This search concerned the biaxial strain in the (001) plane needed for SiTe2 (Ibam) to reach a band gap of 0.893 eV, within 0.020 eV. The band gap was calculated with r2SCANh, using VASP 6.6.1. Relaxation of the crystal structures had been carried out beforehand with r2SCAN+D3(BJ). Runs were possible at -1.5, -0.75, 0, +0.75 and +1.5 % and at no intermediate or further settings.

Starting at 0 %, the first result was 0.922 eV.

Too high a value had been obtained, and with only one run the direction was unclear. At −0.75 %, the second run gave 0.843 eV. No setting met the tolerance. The neighbouring settings −0.75 % and 0 % bracketed the target of 0.893 eV, and the nearer result came from 0 %, at 0.922 eV. Linear interpolation between them placed the target at about −0.28 %.